Which of 8 crystals that contain boron has a maximum zone-centre phonon frequency without LO shift of 545.2 cm⁻¹, within 40.0 cm⁻¹? Candidates are calculated one at a time with PET-OMat-S+D3(BJ) in UPET.

For each candidate, the mean nearest-neighbour distance has been calculated before. These values are summarised in the table that follows.

| candidate | mean nearest-neighbour distance (Å) |
|---|---|
| GaB5P3N3 (Amm2) | 1.618 |
| InBAsN (P-6m2) | 2.014 |
| AlBPN (P-6m2) | 1.824 |
| InBSbP (R3m) | 2.183 |
| B6PN5 (P-6m2) | 1.532 |
| In2BAs2P (I-4m2) | 2.362 |
| Ta3B3N8 (Pm) | 1.695 |
| AlB5As6 (Amm2) | 1.981 |

The choice of candidates is guided by earlier results for crystals that contain boron. In these, the maximum zone-centre phonon frequency without LO shift is mostly lower when the mean nearest-neighbour distance is larger. The search starts with AlB5As6, which gives 902.5 cm⁻¹. Since the value is too high, InBSbP is taken next for its larger mean nearest-neighbour distance of 2.183 Å. The result is 678.9 cm⁻¹. A linear estimate from the last two results places the target near a mean nearest-neighbour distance of 2.304 Å. The closest remaining candidate is In2BAs2P, at 2.362 Å, which gives 538.1 cm⁻¹. This crystal is the one that was sought. Its value matches the target of 545.2 cm⁻¹ within the tolerance.